# Biaxial strain in the (001) plane required for a target mean nearest-neighbour distance in HfTaC2 (Cm)

The aim is to find the biaxial strain in the (001) plane at which the mean nearest-neighbour distance of HfTaC2 (Cm) reaches 2.2209 Å, within 0.0030 Å. This is determined from r2SCAN calculations in VASP 6.6.1. Only the following settings can be computed: -3, -2, -1 and 0 %.

The search begins at -1 %, which gives 2.2421 Å. The last result is too high. Given that stretching a crystal usually moves its atoms apart, the search moves to -3 %. This setting yields 2.1984 Å.

Fitting a straight line to the last two results puts the target near -2.0 %. The run is made at -2 %, the nearest available setting, giving 2.2211 Å. This run is within the tolerance. No further settings are tried.